At which biaxial strain in the (0001) plane does the band gap of ZrS2 (CdI2 type) reach 0.498 eV, within 0.005 eV? This is determined here through LDA calculations in FLEUR MaX-R8.1. The structures used here are those obtained from an earlier relaxation with PBE+D3(BJ). Results can be obtained at -1.5, -1, -0.5 and 0 %. Intermediate or additional settings are not available.

A first calculation is made at 0 %, with the result 0.531 eV.

An extreme setting was used for the first run, and the resulting value exceeded the target. The remaining settings all lie on one side of it. Of these, -1 % came next and gave 0.470 eV.

On a linear estimate from the last two runs, about -0.54 % is required. The run at -0.5 %, closest to this, gives 0.501 eV.

With this result inside the tolerance, the search stops.